**Determination of the pressure at which Y2AlBN4 (Cm) attains a prescribed mean nearest-neighbour distance**

For Y2AlBN4 (Cm), the pressure is sought at which the mean nearest-neighbour distance equals 1.766 Å within a tolerance of 0.001 Å. The calculations are done with r2SCAN in VASP. The settings for which runs can be made are limited to 0, 2.5, 5, 7.5 and 10 GPa. Values between or beyond these cannot be calculated.

A first run is made at 5 GPa. It gives 1.769 Å.

With the value too high, the choice of the next setting follows from physics: pressure usually brings the atoms closer together. The run at 7.5 GPa gives 1.766 Å.

This result is acceptable within the tolerance, which ends the search.